I search for the biaxial strain in the (001) plane that brings the in-plane stress of YAl2 (cubic Laves) to 1.01 GPa ± 0.20 GPa, calculating with PBE in VASP 6.6.1. Available settings: -1, -0.5, +0.5 and +1 %. Calculations at other settings are not possible.

Starting at +1 %, I get 1.85 GPa.

So far the result is too high. Because more stretching needs more tensile stress, the next run used +0.5 %. It gives 0.94 GPa.

This run, at +0.5 % with 0.94 GPa, meets the target. I stop here after two runs.

I estimate by interpolation that exactly 1.01 GPa corresponds to about +0.538 %.